The target is a volume per atom of 13.7 Å³ for ZrHf2N2 (R3m), to within 0.1 Å³. The setting varied is pressure, and each run uses r2SCAN in VASP. Runs exist for 0, 2.5, 5 and 10 GPa only.

At 0 GPa, the starting point, the result is 14.0 Å³. So far the result is too high, and pressure lowers the volume per atom. The search therefore moves to 2.5 GPa, which gives 13.9 Å³. A further step in the same direction, to 5 GPa, returns 13.7 Å³. That result meets the target of 13.7 Å³ within the tolerance, so no further runs are needed.